We searched 11 point defects in crystals that contain nitrogen for one with a change in volume per atom of 2.9 %, within 0.2 %, computing the change in volume per atom of each candidate in turn with PBEsol in VASP 6.6.1.

The distance to the site's neighbours of every candidate is available from earlier calculations and is collected here.

| candidate | crystal structure | defect | mean distance to neighbours (Å) |
|---|---|---|---|
| Ta3WN4 | P-6m2 | Bi-doped, cell of 32 atoms | 2.4294 |
| Ti4C3N | Pm-3m | V-doped, cell of 32 atoms | 2.1098 |
| ZrTiCN | R3m | P-doped, cell of 28 atoms | 2.4082 |
| AlGa3P2N2 | P3m1 | Pb-doped, cell of 32 atoms | 2.3630 |
| YSc2InN4 | P4mm | 12.5% Zr, −0.75% biaxial strain in the (001) plane | 2.2418 |
| HfTi2N3 | P-3m1 | W-doped, cell of 24 atoms | 2.1947 |
| WN | WC type | Mo-doped, cell of 36 atoms | 2.2123 |
| NbMoN2 | P-6m2 | 25% C | 2.2018 |
| AlAuC2N4 | C2/m | 25% B | 1.3424 |
| Hf2VN3 | P-3m1 | 25% Zr | 2.2526 |
| Al3Ga2InN6 | P3m1 | 16.7% Si | 1.7845 |

The choice is guided by earlier results for point defects in crystals that contain nitrogen, in which a larger distance to the site's neighbours mostly came with a larger change in volume per atom.

The search began with Al3Ga2InN6 with 16.7% Si, with a result of -0.4 %. The value is below the target, and the next candidate therefore has a larger distance to the site's neighbours. For Hf2VN3 with 25% Zr, with 2.2526 Å, the result is 0.6 %. Too low, so a larger distance to the site's neighbours was needed next. Bi-doped Ta3WN4, with a distance to the site's neighbours of 2.4294 Å, yields 2.9 %. This lies within the tolerance around the target of 2.9 %, so this crystal is the one sought, found after three runs.